The task is to find the strain along [001] under uniaxial stress at which the minimum direct gap of Al2Ga2AsP3 (Cm) reaches 1.19 eV, to within 0.01 eV. Calculations with PBE in CP2K are used to answer it. Calculations can only be run at the following settings: 0, +0.5, +1 and +1.5 %.

We began at 0 %, which gives 1.23 eV. Because the first setting was at the edge of the range and its value was too high, the remaining settings all lie in one direction. +1 % follows and returns 1.14 eV. On a linear estimate the target lies at roughly +0.44 %, so the next run was at +0.5 %. It gives 1.19 eV. That is close enough to the target, and the search stops at this point.